The biaxial strain in the (001) plane is adjusted until the minimum direct gap of ZrTiN2O (Cc) lies within 0.01 eV of 1.96 eV. Each run uses PBE as implemented in the unnamed plane-wave code. Runs could be carried out at -3, -2, -1 and 0 % and at no other setting.

The initial setting is 0 %. It gives 1.84 eV.

The first run was made at an extreme setting. Its result was too low. This left only the settings on one side as candidates. The next choice was -1 %, which gave 1.88 eV.

Drawing a straight line through the last two points places the target near -3.0 %. At -3 %, the nearest setting, the result is 1.96 eV.

This result lies within the tolerance, so the search ends here.